Target: a lattice parameter c of 8.408 Å for ZnSbAsO (P4/nmm), within 0.040 Å. Variable: pressure. Method: LDA in SIESTA. Runs are available only at 0, 3, 6 and 12 GPa.

The search begins at 0 GPa, with a result of 8.795 Å.

The result so far is too high, and pressure usually shortens the lattice parameters. This points to 3 GPa, which gives 8.623 Å.

A straight line through the last two runs reaches the target at about 6.7 GPa. The nearest available setting, 6 GPa, gives 8.492 Å.

Right direction, too short a step. The next run, at 12 GPa, gives 8.278 Å.

No setting meets the tolerance. The target 8.408 Å lies between the results of the neighbouring settings 6 GPa and 12 GPa, but neither is close enough. The closest is 6 GPa, at 8.492 Å. Linear interpolation between the two reaches the target at about 8.4 GPa.